For Sn4Se3S5 (R3m), the volume per atom depends on the share of Se replaced by Te. Runs with MACE-MPA-0 in MACE are used to find where it equals 25.48 Å³, within 0.10 Å³. The available runs are limited to 0, 33.3, 66.7 and 100 %.

We begin at 100 %. The result is 27.94 Å³. The opening run sat at one end of the range of settings. Its value is too high. This leaves only the settings on one side. The search continues with 33.3 %, which yields 26.28 Å³. By a linear estimate, the target lies at about 1 %. The closest setting we can use is 0 %, which gives 25.41 Å³. The result falls within the tolerance around the target. The search is complete after three runs.